For CdPbTeSe (R3m), the pressure is sought at which the minimum optical phonon frequency comes to 67.1 cm⁻¹ (within 2.0 cm⁻¹). The runs use PBE in VASP. Only the settings 0, 2, 4, 6 and 8 GPa are available for runs.

The first run, at 8 GPa, gives 77.7 cm⁻¹. The value from the first run, taken at an end of the range, is too high. This leaves the settings on one side only, and 6 GPa comes next, giving 73.2 cm⁻¹.

Drawing a straight line through the last two results puts the target near 3.3 GPa. The run at 4 GPa, the nearest setting, gives 68.1 cm⁻¹. This lies within the tolerance of the target, so no further run is needed. Total: three runs.